For TiB2 (P6/mmm), the question was at which share of Ti replaced by Sc its volume per atom would equal 8.880 Å³, within 0.070 Å³. It was answered with PBEsol calculations run in VASP. The settings open to the runs were limited to 0, 33.3, 66.7 and 100 %.

A first run was made at 100 %, giving 9.857 Å³.
Starting from an extreme setting gave a value that was too high. With every remaining setting on one side, 33.3 % was tried next, and the result was 8.832 Å³.
Since this lay within the tolerance, the search was complete.